The aim was to find the strain along [100] under uniaxial stress at which the density of TaNbP2 (Pmm2) reached 9.000 g/cm³, within 0.004 g/cm³. This was determined by calculations with PBEsol in VASP 6.6.1. No settings other than -1, -0.5, 0, +0.5 and +1 % could be used for the runs.

The first run, at 0 %, gave 8.977 g/cm³.

The current value was too low, and because stretching a crystal usually lowers its density, the search turned to the side this implied. At −0.5 % the result was 8.999 g/cm³.

This met the target of 9.000 g/cm³ within the tolerance, and no further runs were made.